The question was which of 11 crystals that contain lead reaches a density of states near the Fermi level of 0.21 states/eV per atom within 0.02 states/eV per atom, and we answered it by calculating one candidate at a time with PBEsol in VASP. The geometries used here come from earlier relaxations with r2SCAN. The candidates and their known mean atomic mass are as follows.

| candidate | mean atomic mass (u) |
|---|---|
| Zn3Ag3Pb2 (Pmm2) | 117 |
| Si3Ge2PbC2 (Cmm2) | 58 |
| Sr2NbPbO6 (I4/m) | 57 |
| GeSn2Pb3 (P3m1) | 155 |
| GeSnPb6 (P-42m) | 179 |
| Si3Sn2Pb3 (Pm) | 118 |
| Sr2NbPbO6 (P4/mmm) | 57 |
| Sr2NbPbO6 (P4mm) | 57 |
| HgRhPb4 (I422) | 189 |
| CdPbTe2 (R-3m) | 144 |
| PdPb2 (I4/mcm) | 174 |

The choice is guided by earlier results for crystals that contain lead, in which a higher mean atomic mass mostly came with a higher density of states near the Fermi level. The first candidate is Si3Sn2Pb3, whose density of states near the Fermi level comes out as 0.30 states/eV per atom. Since the result is too high, we chose Si3Ge2PbC2, whose mean atomic mass is lower at 58 u, and obtained 0.27 states/eV per atom. The value is above the target, and the next candidate therefore has a lower mean atomic mass. For Sr2NbPbO6 (I4/m), with 57 u, the result is 0.21 states/eV per atom. With this the target of 0.21 states/eV per atom is met within the tolerance, and this crystal is the answer.